Question: which of 13 films with (11-20) faces has an ionisation energy of 5.6 eV, within 0.1 eV? The ionisation energy is calculated with rev-vdW-DF2 in VASP 6.6.1, one candidate at a time. Relaxation of the structures was done earlier with PBE, not with the method used here. Earlier calculations give the band gap of each candidate:

| candidate | crystal structure | film | band gap (eV) |
|---|---|---|---|
| SiGe4Sn(11-20) | P3m1 | 4.1 Å, H-capped | 1.680 |
| ZnSiN2(11-20) | R-3m | 8.5 Å | 1.208 |
| Ge2PbTe3(11-20) | – | 13 Å, Pb at the surface | 0.447 |
| Al5As4P(11-20) | R3m | 8.0 Å | 1.208 |
| CaCuP(11-20) | P6_3/mmc | 4.0 Å | 0.835 |
| Mg2GeSe3(11-20) | P-3m1 | 7.9 Å | 1.206 |
| GeTe(11-20) | – | 13 Å, Ge at the surface | 0.649 |
| InAs(11-20) | wurtzite | 8.7 Å | 0.892 |
| SiGe2Sn(11-20) | R3m | 4.2 Å, H-capped | 1.714 |
| Cd3SeS2(11-20) | P3m1 | 4.3 Å | 1.905 |
| Al4BiSbAs2(11-20) | R3m | 10.7 Å | 0.393 |
| Ge2SnTe3(11-20) | – | 13 Å, Sn at the surface | 0.160 |
| In2CS(11-20) | R3m | 7.7 Å | 0.507 |

The choice is guided by earlier results for films with (11-20) faces: a larger band gap has mostly come with a higher ionisation energy.

First candidate: Cd3SeS2(11-20), with an ionisation energy of 6.1 eV. To come down, the next choice is ZnSiN2(11-20), whose band gap of 1.208 eV is smaller. It gives 5.6 eV. The result meets the target of 5.6 eV, which ends the search with this crystal.